# Which value of the biaxial strain in the (010) plane gives Sc2InBN4 (Cm) the wanted effective hole mass

Using PBEsol in SIESTA, we searched for the biaxial strain in the (010) plane at which Sc2InBN4 (Cm) has an effective hole mass of 1.27 mₑ, within 0.01 mₑ. Only -1.5, -0.75, 0 and +0.75 % are available as settings for the runs.

Starting at 0 %, we obtain 1.17 mₑ.
The value is too low, and one run does not show which way to go. A run at -1.5 % gives 1.27 mₑ.
The result is close enough to 1.27 mₑ, so no further runs were needed.